NbCl3O (P4_2/mnm): pressure required for a given band gap

Calculations with LDA in Quantum ESPRESSO were used to find at which pressure the band gap of NbCl3O (P4_2/mnm) came to 2.191 eV, within 0.009 eV. Before these calculations, all structures had been relaxed using r2SCAN+D3(BJ). The available settings were limited to 0, 1.5, 3 and 4.5 GPa, and no runs were made at other values.

Starting at 0 GPa, the calculation returned 2.358 eV.

At the outermost setting, the first run had returned a value above the target. The search continued on the one remaining side with 3 GPa, which gave 2.232 eV.

A linear estimate from the last two runs gave about 4.0 GPa, and the calculation was therefore made at 4.5 GPa, the nearest setting, yielding 2.185 eV.

This met the tolerance, and the search stopped after three runs.